Among 10 films with (110) faces, the one with an electron affinity of 4.294 eV, within 0.100 eV, was sought by calculating one candidate after another with PW91 in GPAW 26.7.0. The geometries were taken from an earlier relaxation with PBE.

For each candidate, the band gap is already known from previous calculations and is shown below.

```
candidate     crystal structure                     film  band gap (eV)
Zn3SO2(110)              Cmc2_1                   10.4 Å           1.68
GaN(110)            zinc blende                    9.7 Å           1.52
Ga2AsP(110)              Pmc2_1                    3.4 Å           2.00
CdS(110)            zinc blende                    4.2 Å           2.25
ScPO4(110)             I4_1/amd                    9.4 Å           4.08
ZnO(110)            zinc blende                   11.5 Å           1.10
LiBO2(110)                I-42d                    7.4 Å           5.40
SrF2(110)              fluorite                   10.4 Å           5.37
AlAs(110)           zinc blende                    8.1 Å           1.18
In2BiAs(110)                  –  10 Å, As at the surface           0.19
```

Earlier results for films with (110) faces show that those with a larger band gap mostly have a smaller electron affinity, and this guided the choice of candidates.

Starting with SrF2(110), the calculation yields 1.136 eV.

To raise the value, the search moves to a smaller band gap and takes AlAs(110) (1.18 eV), which gives 4.233 eV.

This is the crystal that was sought, and the search ends here.